Calculations with PBE0@PBE in GPAW, one candidate at a time, are used to find which of 14 films that contain potassium has an electron affinity of 2.555 eV, within 0.070 eV. These calculations start from structures that had already been relaxed with PBEsol.

Before the search, we gather the band gap of each candidate from earlier calculations into a table.

```json
[
  {"candidate": "K4ZnAs2(11-20)", "crystal structure": "R-3m", "film": "5.7 Å", "band gap (eV)": 1.734},
  {"candidate": "K2SeBr2O5(11-20)", "crystal structure": "–", "film": "12 Å, Se at the surface", "band gap (eV)": 4.180},
  {"candidate": "K2S3(100)", "crystal structure": "Cmc2_1", "film": "3.6 Å", "band gap (eV)": 3.598},
  {"candidate": "KLiZnS2(100)", "crystal structure": "I-4m2", "film": "7.8 Å", "band gap (eV)": 4.475},
  {"candidate": "KCl(001)", "crystal structure": "rock salt", "film": "18.7 Å", "band gap (eV)": 7.061},
  {"candidate": "Rb2K3Cl5(010)", "crystal structure": "C2/m", "film": "5.3 Å", "band gap (eV)": 6.198},
  {"candidate": "RbKCl2(11-20)", "crystal structure": "R-3m", "film": "9.0 Å", "band gap (eV)": 6.346},
  {"candidate": "K2Sn2SbAs(10-10)", "crystal structure": "–", "film": "7 Å, Sb at the surface", "band gap (eV)": 1.397},
  {"candidate": "KAgSiO3(001)", "crystal structure": "C2/c", "film": "7.5 Å", "band gap (eV)": 4.602},
  {"candidate": "K2SBr2O5(11-20)", "crystal structure": "–", "film": "12 Å, S at the surface", "band gap (eV)": 5.148},
  {"candidate": "KMgSb(10-10)", "crystal structure": "P6_3mc", "film": "4.2 Å", "band gap (eV)": 2.150},
  {"candidate": "CsK3Na2Br6(11-20)", "crystal structure": "–", "film": "7 Å, Na at the surface", "band gap (eV)": 5.718},
  {"candidate": "K2SiF6(110)", "crystal structure": "Fm-3m", "film": "8.6 Å", "band gap (eV)": 9.655},
  {"candidate": "KAgCl2(001)", "crystal structure": "–", "film": "11 Å, K at the surface", "band gap (eV)": 3.756}
]
```

Among films that contain potassium, a larger band gap mostly goes with a smaller electron affinity, according to earlier results. This helps us choose the next candidate.

Our first choice is K2SiF6(110), which gives 0.903 eV. We are below the target, so we move to KAgSiO3(001), with a smaller band gap of 4.602 eV. Its result is 2.124 eV. From a straight line through the last two results we estimate a band gap of 2.818 eV. The nearest candidate left is KMgSb(10-10), with 2.150 eV, giving 2.110 eV. For KMgSb(10-10) the result moved the wrong way. The band gap is a useful guide but not a complete one, so we continue. We are below the target, so we move to K2Sn2SbAs(10-10), with a smaller band gap of 1.397 eV. Its result is 2.556 eV. The result fits the target of 2.555 eV, so this is the crystal we wanted. In all, the search took four runs.